To identify which of 14 crystals that contain thallium reaches a band gap of 0.74 eV, within 0.07 eV, the candidates are calculated in turn with LDA in CP2K 2026.2. The geometries were taken from an earlier relaxation with r2SCAN.

Known values of the mean atomic mass are given for all candidates in the following table.

| candidate | structure | mean atomic mass (u) |
|---|---|---|
| Tl6Br5Cl | C2/m | 138 |
| InTlTeSe | Ima2 | 131 |
| Tl2AgBiCl6 | Fm-3m | 94 |
| ScTlS2 | P6_3/mmc | 78 |
| La3ZnTl2 | P-3m1 | 148 |
| GaTlTe2 | I4/mcm | 132 |
| La2Tl | P6_3/mmc | 161 |
| LaTl | CsCl type | 172 |
| La3Zn2Tl | P-3m1 | 125 |
| TlNi2S2 | I4/mmm | 77 |
| TlBO3 | R-3c | 53 |
| MnTlF3 | cubic perovskite | 63 |
| InTlB2O6 | R-3 | 44 |
| TlAgSe | Pnma | 130 |

Earlier results for crystals that contain thallium indicate that a higher mean atomic mass mostly comes with a smaller band gap, and the candidates are chosen with this in mind.

1. The search starts with TlAgSe, giving 0.44 eV.
2. The result falls short of the target, and a candidate with a lower mean atomic mass is therefore chosen, namely La3Zn2Tl (125 u). It yields 0.00 eV.
3. For La3Zn2Tl, the value departs from the target against expectation. Evidently more than the mean atomic mass matters, and further candidates are calculated. As the value is too low, ScTlS2 is calculated next, its mean atomic mass being lower at 78 u. The result is 0.77 eV.

This crystal matches the target of 0.74 eV, and the search is stopped.